The search covers 12 crystals of three elements. Its aim is a band gap of 5.3 eV, within 0.2 eV. Each step is one calculation with r2SCAN+D3(BJ) in the unnamed plane-wave code.

Earlier calculations give the mean nearest-neighbour distance of each candidate. The table lists these values.

```
candidate,mean nearest-neighbour distance (Å)
Na2Be2O3 (P2_1/c),1.79
SiSn3O8 (C2/m),1.89
Ga4Se3S (Pm),2.41
WTeSe (R3m),2.60
GaInTe2 (P6_3mc),2.68
WSnS4 (Imma),2.43
TiGeTe6 (C2/m),2.78
CuSn3O4 (Pmm2),2.05
NaNbO3 (R-3),1.98
AlAuF4 (Cmmm),1.90
Ca2PN3 (Cmce),1.90
TiAlRu2 (P4/mmm),2.60
```

For crystals of three elements, the mean nearest-neighbour distance and the band gap tend to move in opposite directions. A larger mean nearest-neighbour distance usually means a smaller band gap. The search uses this pattern. The search starts with GaInTe2. The result is 0.5 eV. A result that is too low calls for a smaller mean nearest-neighbour distance. The candidate Na2Be2O3 has 1.79 Å. It yields 5.3 eV. This is the crystal sought. The search stops after two runs.